This section records a search among 11 crystals that contain silicon for one with a minimum direct gap of 2.95 eV, within 0.20 eV. Each candidate was calculated in turn with PBE in GPAW 26.7.0.

Values of the mean nearest-neighbour distance from earlier calculations are available for all candidates. They are listed here.

```json
[
  {"candidate": "Si3N4 (I-43d)", "mean nearest-neighbour distance (Å)": 1.76},
  {"candidate": "SiGe4SnN8 (C2/m)", "mean nearest-neighbour distance (Å)": 1.95},
  {"candidate": "Si13Ge3 (Pm)", "mean nearest-neighbour distance (Å)": 2.38},
  {"candidate": "SiGeSn2O8 (Imm2)", "mean nearest-neighbour distance (Å)": 1.88},
  {"candidate": "SiO2 (Ima2)", "mean nearest-neighbour distance (Å)": 1.63},
  {"candidate": "Si5Ge6Pb (C2)", "mean nearest-neighbour distance (Å)": 2.45},
  {"candidate": "SiGe (Pmc2_1)", "mean nearest-neighbour distance (Å)": 2.40},
  {"candidate": "TiSiO4 (I4_1md)", "mean nearest-neighbour distance (Å)": 1.81},
  {"candidate": "GeSiO3 (Amm2)", "mean nearest-neighbour distance (Å)": 1.77},
  {"candidate": "SiSn3C4 (P-43m)", "mean nearest-neighbour distance (Å)": 2.03},
  {"candidate": "Si3N4 (P31c)", "mean nearest-neighbour distance (Å)": 1.75}
]
```

I relied on a trend seen in earlier results for crystals that contain silicon: where the mean nearest-neighbour distance is larger, the minimum direct gap mostly falls.

1. I started with Si3N4 (I-43d), which gives 4.18 eV.
2. Too high, so I looked for a larger mean nearest-neighbour distance and took SiGe4SnN8 (1.95 Å). The result is 1.21 eV.
3. A straight line through the last two results puts the target at a mean nearest-neighbour distance of about 1.84 Å. Of the remaining candidates, TiSiO4 comes nearest, at 1.81 Å. It gives 1.61 eV.
4. The result lies below the target, so the next candidate was GeSiO3, with a smaller mean nearest-neighbour distance of 1.77 Å. Its result is 3.00 eV.

I therefore take this crystal as the answer to the search, after four runs in total.